**Locating the biaxial strain in the (010) plane at which SrNb2C2 (P2/m) attains a given density of states near the Fermi level**

For SrNb2C2 (P2/m), the question is which biaxial strain in the (010) plane brings the density of states near the Fermi level to 0.441 states/eV per atom, within 0.007 states/eV per atom. This is answered by calculations with r2SCAN in the unnamed code. Runs are limited to -2, -1, 0, +1 and +2 %, and no intermediate settings are available.

Starting at 0 %, we obtain 0.461 states/eV per atom. This is too high, and a single run does not show which way to go, so a second run is made at +2 %. It gives 0.570 states/eV per atom. This step went in the wrong direction. A run at -1 %, on the other side, gives 0.424 states/eV per atom. No setting meets the tolerance. The target of 0.441 states/eV per atom lies between the results for the neighbouring settings -1 % and 0 %, but neither is close enough. The closer of the two is -1 %, with 0.424 states/eV per atom, and a straight line between the two results reaches the target at about -0.5 %.